The aim is to find which of 11 sheets that contain selenium has an energy above the bulk of 0.31 J/m², to within 0.01 J/m². The energy above the bulk is calculated for one candidate at a time with PBE+D3(BJ) in Quantum ESPRESSO 7.5.

The candidates and their mean nearest-neighbour distance, as obtained in earlier calculations, are tabulated below.

```
candidate          form  mean nearest-neighbour distance (Å)
Sb2SeSI2   single layer                                2.753
SnSe2          5 layers                                2.729
Ga2TeSe        2 layers                                2.513
Bi2TeSeS       2 layers                                2.941
Bi3Se4     single layer                                2.902
Sn4SeS7    single layer                                2.596
Bi2Se2S    single layer                                2.873
GeSe2      single layer                                2.569
Bi4TeSe5   single layer                                2.913
Ga2SeS     single layer                                2.410
InCuP2Se6  single layer                                2.314
```

In earlier work on sheets that contain selenium, those with a larger mean nearest-neighbour distance were mostly found to have a higher energy above the bulk. Candidates are picked with this in mind. SnSe2 is taken first, and its energy above the bulk is 0.39 J/m². This is too high, so a crystal with a smaller mean nearest-neighbour distance comes next: Ga2TeSe, whose mean nearest-neighbour distance is 2.513 Å. It gives 0.34 J/m². Linear estimate from the last two results: mean nearest-neighbour distance about 2.383 Å. Closest remaining candidate: Ga2SeS, at 2.410 Å. Result: 0.31 J/m². This meets the target of 0.31 J/m² to within tolerance, and the search among the crystals ends.